**Using the share of Ge replaced by Si to reach a given density for Ge2Sn3 (Cm)**

The task is to find the share of Ge replaced by Si at which Ge2Sn3 (Cm) has a density of 5.126 g/cm³, within 0.030 g/cm³. The calculations are carried out with PET-OMat-S in UPET. The runs are restricted to 0, 25, 50, 87.5 and 100 %, and no other settings can be used.

Starting at 0 %, we obtain 5.307 g/cm³.

At the extreme setting the value is too high. With no setting further out to try, the search has to continue on the opposite side, and 25 % is the next candidate. Its result is 5.146 g/cm³. This result is close enough to the target, so no further runs are needed.